At which biaxial strain in the (10-10) plane does the maximum zone-centre phonon frequency without LO shift of MgCdSeS (P3m1) come to 303.6 cm⁻¹, within a tolerance of 0.6 cm⁻¹? Calculations with PBE, carried out in the unnamed code, are used to answer this. Runs were possible at -2.4, -1.6, -0.8 and 0 % only, and the discussion below is confined to these settings.

At 0 %, the initial calculation yields a value of 292.4 cm⁻¹. With the initial run placed at the end of the range and its result lying below the target, every remaining candidate setting lies on a single side. Of these, -1.6 % is taken next, and it gives 300.3 cm⁻¹.

The straight line defined by the last two results crosses the target at roughly -2.27 %. The run at -2.4 %, the nearest setting, gives 303.8 cm⁻¹. This is sufficiently close to the target value of 303.6 cm⁻¹, and the search ends here.